At which thickness of a film with (0001) faces does the electron affinity of In2O3 (R-3c) reach 4.41 eV, within 0.03 eV? Calculations with PBE in VASP answer this. Runs are available only at 4.9, 7.4, 9.8 and 12.3 Å.

The first run, at 9.8 Å, gives 5.03 eV. The value is above the target. To find the direction, a second run is made at 12.3 Å, giving 5.04 eV.

Because the last change moved away from the target, the next run goes to 7.4 Å and yields 5.02 eV. Still short of the target after a step in the right direction, the search moves on to 4.9 Å: 4.43 eV. This is within the tolerance. The search ends after four runs.